# BaTi2PbO6 (Fm-3m): matching a target mean nearest-neighbour distance by varying the pressure

We searched for the pressure that gave BaTi2PbO6 (Fm-3m) a mean nearest-neighbour distance of 2.108 Å, within 0.002 Å. The calculations used PET-MAD-S 1.6 in UPET. We could run the calculations at 0, 4, 8, 12 and 16 GPa and at no other settings.

A first run at 0 GPa came out at 2.144 Å. We had a value that was too high. The physics was clear: pressure usually brings the atoms closer together. So 8 GPa came next. Its result was 2.115 Å.

Still short of the target, but in the right direction. We continued to 12 GPa, which gave 2.103 Å. The search ended without a match. 8 GPa and 12 GPa sat next to each other, and the target of 2.108 Å lay between their results. Both missed the tolerance. 12 GPa was closer and gave 2.103 Å. Straight-line interpolation placed the target near 10.3 GPa.